Selecting from crystals that contain carbon by their elastic constants C13

The search concerns 12 crystals that contain carbon, and the goal is an elastic constant C13 of 72.22 GPa, within 7.00 GPa. With PET-OMat-S in UPET, the candidates are calculated one at a time. As a starting point, the volume per atom of each candidate is taken from earlier calculations and shown in the table.

| candidate | structure | volume per atom (Å³) |
|---|---|---|
| Hf4AlInC2 | P-6m2 | 17.249 |
| VSi3C4 | P3m1 | 10.784 |
| Si3PbC4 | P3m1 | 12.332 |
| Na6TeC | R-3m | 28.337 |
| Ta3V2CrC6 | P-6 | 10.888 |
| HfSi2C3 | I-4m2 | 12.259 |
| Nb4V2C3N3 | P3m1 | 10.534 |
| TiTa2C2 | R-3m | 12.511 |
| MgSnTeC | R3m | 23.471 |
| TaW2C2 | P6_3/mmc | 12.661 |
| Ti6VC2N5 | R3m | 9.657 |
| NbW4C5 | I4/mmm | 10.709 |

Earlier results for crystals that contain carbon show that those with a larger volume per atom mostly have a lower elastic constant C13. This trend guides the choice of candidates. The search starts with TiTa2C2. Its elastic constant C13 is 144.20 GPa. Since the value exceeds the target, the search moves to Hf4AlInC2, whose volume per atom of 17.249 Å³ is larger. Its result is 70.10 GPa. This crystal is the one sought, and the search ends after two runs.